## Locating the biaxial strain in the (001) plane at which SiGeO4 (Cmmm) attains a target mean nearest-neighbour distance

The target is a mean nearest-neighbour distance of 1.8433 Å ± 0.0010 Å for SiGeO4 (Cmmm). The biaxial strain in the (001) plane is varied and each setting is evaluated with rigid-ion Morse in LAMMPS. Calculations are available only at the following settings: -0.8, 0, +0.8 and +1.6 %.

The first run, at 0 %, gives 1.8346 Å.

The result so far is too low. Given that stretching a crystal usually moves its atoms apart, +1.6 % is chosen next and yields 1.8495 Å.

The linear estimate is +0.93 %. The nearest setting, +0.8 %, is calculated next and gives 1.8435 Å.

This lies within the tolerance, and the search ends.